Si7SnC8 (P3m1): setting the band gap by strain along [0001] under uniaxial stress

Goal: find the strain along [0001] under uniaxial stress at which Si7SnC8 (P3m1) has a band gap of 0.836 eV within 0.020 eV, using PBEsol calculations in VASP. Sampling is restricted to -3, -2, -1 and 0 %, with nothing in between.

First run: 0 %, giving 0.787 eV.
Starting from an extreme setting gave a value that was too low. That leaves settings on one side only, and -1 % comes next, with a result of 0.863 eV.
Outcome: no setting qualifies. The target, 0.836 eV, sits between the results for the adjacent settings -1 % and 0 %, and both miss the tolerance. Best is -1 %, at 0.863 eV. A linear estimate places the target near -0.6 %.